# Screening single layers by their in-plane Young's modulus

The task is to find, among 13 single layers, a crystal whose in-plane Young's modulus is 58.05 N/m, allowing a deviation of 3.00 N/m. We calculate the candidates one after another with MACE-MPA-0+D3(BJ) in MACE.

Earlier calculations have already given the mean nearest-neighbour distance of every candidate. These values are collected in the following table.

| candidate | mean nearest-neighbour distance (Å) |
|---|---|
| B2PN | 1.54 |
| WMoSe4 | 2.53 |
| BiSbTe3 | 3.05 |
| WMoTe4 | 2.71 |
| WMoS4 | 2.41 |
| WSe2 | 2.54 |
| Bi2S3 | 2.79 |
| ZnCl2 | 2.49 |
| GaInTe2 | 2.69 |
| Bi2Se3 | 2.90 |
| Bi2Te3 | 3.09 |
| InSbTeSe2 | 2.82 |
| GaSe | 2.46 |

Among single layers, a larger mean nearest-neighbour distance has mostly gone together with a lower in-plane Young's modulus in earlier results. This helps us decide which candidate to try next.

To begin with, we calculate GaSe and find an in-plane Young's modulus of 67.24 N/m. Since the value is too high, the next candidate should have a larger mean nearest-neighbour distance. We take WSe2 (2.54 Å) and find 120.36 N/m. The result for WSe2 has moved away from the target, contrary to the rule of thumb. This shows that the mean nearest-neighbour distance is not the only factor that matters. We are above the target, so we look for a larger mean nearest-neighbour distance. The choice falls on Bi2Te3, with 3.09 Å, which gives 46.51 N/m. If we draw a straight line through the last two results, we expect the target near a mean nearest-neighbour distance of 3.00 Å. The closest remaining crystal is BiSbTe3 (3.05 Å), which yields 45.01 N/m. The value for BiSbTe3 lies further from the target than before, so the mean nearest-neighbour distance cannot be the only consideration. We nevertheless continue with the search. Since the value is too low, the next candidate should have a smaller mean nearest-neighbour distance. We take Bi2Se3 (2.90 Å) and find 47.28 N/m. We are below the target, so we look for a smaller mean nearest-neighbour distance. The choice falls on Bi2S3, with 2.79 Å, which gives 57.02 N/m. With this result we have found the crystal we were looking for, and no further candidates need to be examined.